The question here is at which biaxial strain in the (001) plane the mean nearest-neighbour distance of BAs (zinc blende) reaches 2.034 Å, within 0.003 Å. We answer it with GFN1-xTB calculations in tblite. The set of settings that can be run is fixed to -1.5, 0, +1.5 and +3 %.

The first run, at 0 %, gives 2.039 Å. We know that stretching a crystal usually moves its atoms apart. With the current value too high, the workflow steps to -1.5 % and obtains 2.025 Å. The search ends without a match. The target 2.034 Å lies between the results for -1.5 % and 0 %, which are neighbouring settings, but neither result is within the tolerance. The closest is 0 %, with 2.039 Å. A straight line between the two results reaches the target at about -0.5 %.